## Determination of the share of Ge replaced by Pb that sets the net spin moment per atom of FeGe (P6/mmm)

For FeGe (P6/mmm), the share of Ge replaced by Pb is varied until the net spin moment per atom equals 1.178 μB within 0.010 μB. Each run uses r2SCAN in GPAW 26.7.0. All calculations start from structures relaxed earlier with PBEsol. The settings at which a run can be performed are 0, 33.3, 66.7 and 100 %, and no intermediate values are available.

A first calculation at 0 % gives 1.012 μB. Because the starting setting lies at the edge of the range and its result is too low, the remaining settings all lie on one side. Of these, 66.7 % is run next and yields 1.181 μB. With this result inside the tolerance of the target, the search is complete.